Calculations with r2SCAN in VASP are used to find which of 14 crystals that contain nitrogen has an effective electron mass of 0.448 mₑ. Candidates are taken one by one, and a deviation of up to 0.040 mₑ is accepted. Previous calculations provide the minimum direct gap for all candidates:

```
candidate   structure  minimum direct gap (eV)
Zr3N2O3        Cmc2_1                     3.29
Al2GaN3          Immm                     3.59
Zr3Ge3N8          P-6                     1.92
Al2GaIn2N5      I-4m2                     1.37
YSc2InN4         Pmmm                     1.14
ZnSiN2           P3m1                     1.18
ScAl3Ga2N6       C2/m                     3.52
GaB4N5            R3m                     3.40
ZnCN2            R-3m                     3.78
LaMgNO         P4/mmm                     1.14
Li4IN            R-3m                     2.46
Hf3Ti3N4O6         Cm                     2.43
Sc7AlN8          Fmm2                     1.73
AlN         rock salt                     6.62
```

For crystals that contain nitrogen, earlier results show that the effective electron mass is mostly larger where the minimum direct gap is larger. This helps in choosing which candidate to try.

ZnSiN2 is calculated first. The result is 0.262 mₑ. The value lies below the target, so the next candidate needs a larger minimum direct gap. Sc7AlN8, with 1.73 eV, gives 0.454 mₑ. That settles it: this is the crystal that was looked for.